**Searching crystals that contain tungsten for a wanted formation energy**

We search 12 crystals that contain tungsten for a formation energy of −0.3908 eV/atom, within 0.0300 eV/atom, calculating one candidate after another with PET-OMat-S as implemented in UPET.

The table below summarizes what earlier calculations give for the mean nearest-neighbour distance of each candidate.

| candidate | mean nearest-neighbour distance (Å) |
|---|---|
| TiNi2W (P4/mmm) | 2.6584 |
| TiAlW4 (Cmmm) | 2.7203 |
| Zr3Al2W3C4 (P-3m1) | 2.2998 |
| PdWGe2 (P2_1) | 2.5738 |
| W2SiGe3 (Cm) | 2.4562 |
| NbVW2Si5 (Cm) | 2.6380 |
| Nb2CrWN2 (P4mm) | 2.1309 |
| HfWSiC (R3m) | 2.2991 |
| Ta4W3 (R-3m) | 2.7663 |
| CrW2MoN4 (Cm) | 2.1131 |
| W5Mo2 (C2/m) | 2.7497 |
| TaW5N6 (Pm) | 2.1989 |

The choice is guided by earlier results for crystals that contain tungsten: those whose mean nearest-neighbour distance is larger mostly have a formation energy that is higher. The search opens with TiAlW4, and its formation energy is −0.0174 eV/atom. Too high, so a smaller mean nearest-neighbour distance is called for. The next choice is W2SiGe3, at 2.4562 Å, and it yields 0.3256 eV/atom. Contrary to expectation, W2SiGe3 takes us further from the target. The mean nearest-neighbour distance is evidently not the whole story, and the search continues. With the result above the target, we try CrW2MoN4, whose mean nearest-neighbour distance of 2.1131 Å is smaller. Its result is −0.3968 eV/atom. That makes it the crystal the search was after, and it ends after three runs.